Using PET-OMAD-S in UPET, we look through 11 elemental crystals one by one for a shear modulus of 15.76 GPa, within 1.00 GPa.

From previous calculations, the mean nearest-neighbour distance of each candidate is as follows.

```
candidate  structure  mean nearest-neighbour distance (Å)
Y                fcc                                 3.52
Ba               hcp                                 4.35
Pd               hcp                                 2.72
Tc               hcp                                 2.69
Ca               bcc                                 3.73
Sr               fcc                                 4.19
Te            P4/mmm                                 3.14
Sb              R-3m                                 2.93
Si            I4/mmm                                 2.34
Ta               bcc                                 2.84
In              Cmce                                 2.84
```

Earlier results for elemental crystals show that those with a larger mean nearest-neighbour distance mostly have a lower shear modulus, which guides the choice. For Sb (R-3m), the first candidate, the calculated shear modulus is 25.07 GPa. The result is too high. Choosing a larger mean nearest-neighbour distance, we take Y, whose mean nearest-neighbour distance is 3.52 Å, and get 23.21 GPa. Too high, then, so we look for a larger mean nearest-neighbour distance and pick Ca (3.73 Å). The result is 7.58 GPa. Across three runs, nothing turned up. The results and the search rule together point to a mean nearest-neighbour distance somewhere between 3.52 Å and 3.73 Å, and no remaining candidate has a value there. Of those calculated, Y came closest, with 23.21 GPa.